For 14 crystals of space group P4/mmm that contain fluorine, the transverse speed of sound is computed candidate by candidate with PBEsol in Quantum ESPRESSO until one reaches 3.5 km/s within 0.1 km/s. From earlier calculations, the candidates have the following mean nearest-neighbour distances:

```
candidate  mean nearest-neighbour distance (Å)
BaYSe2F                                  2.670
Rb2ClF                                   3.099
BaSrF4                                   2.549
Rb2IF                                    3.403
Na2HF                                    2.340
SrCaF4                                   2.396
CsRbF2                                   2.896
Ca2SbF                                   2.600
KLiF2                                    2.450
K2AlF5                                   2.058
Ba2SbF                                   2.925
CaCdF4                                   2.341
K2HF                                     2.694
Na2ClF                                   2.605
```

Previous results for crystals of space group P4/mmm that contain fluorine establish a tendency for the transverse speed of sound to be lower where the mean nearest-neighbour distance is larger. The search makes use of this.

The first calculation, for Na2ClF, yields 2.9 km/s. The value falls short of the target. Na2HF, whose mean nearest-neighbour distance is smaller at 2.340 Å, is calculated next. It gives 3.5 km/s. The crystal therefore matches the target of 3.5 km/s within tolerance, after two runs.